The search covers 12 crystals that contain chlorine. The goal is a band gap of 4.0 eV, within 0.2 eV. Each candidate is calculated in turn with HSE06 in VASP 6.6.1. The structures were not relaxed with the method used here. They were relaxed with PBEsol first. The mean atomic mass of each candidate is listed below. These values are already known.

```
candidate           mean atomic mass (u)
CsMgCl3 (P6_3/mmc)                    53
Li2BrCl (P3m1)                        32
InCl (Cmcm)                           75
Ce2AsICl2 (P4mm)                      92
CsSnI2Cl (Pmmm)                      108
Rb4HCl3 (I4/mmm)                      56
Rb4HCl3 (Imma)                        56
RbHClF (Ima2)                         35
LaCeCl6 (P-6)                         61
Au5PS4Cl2 (Cm)                       101
Sr4Mg2P3Cl3 (C2/m)                    50
LiScNCl (R3m)                         25
```

In crystals that contain chlorine, mean atomic mass and band gap mostly move in opposite directions, according to earlier results. So a higher mean atomic mass points to a smaller band gap. This guides the choice.

The search starts with Rb4HCl3 (Imma), whose band gap is 4.6 eV. The result lies above the target. Next is LaCeCl6, with a higher mean atomic mass of 61 u. It gives 4.0 eV. This is the crystal that was sought. The search ends.